### Reaching a target mean nearest-neighbour distance in Ti2NbAl5 (Pmm2) by adjusting the biaxial strain in the (100) plane

The question here is at which biaxial strain in the (100) plane the mean nearest-neighbour distance of Ti2NbAl5 (Pmm2) reaches 2.7536 Å, within 0.0010 Å. We answer it with PBE calculations in VASP. The available settings are limited to -3, -2, -1 and 0 %.

At −2 %, the first calculation yields 2.7461 Å.

Our current value is too low, and stretching a crystal usually moves its atoms apart. The search therefore moves to −1 %, which gives 2.7542 Å.

That is within the tolerance, so the search ends here.

To hit 2.7536 Å exactly, interpolation between the runs suggests a setting of about −1.07 %.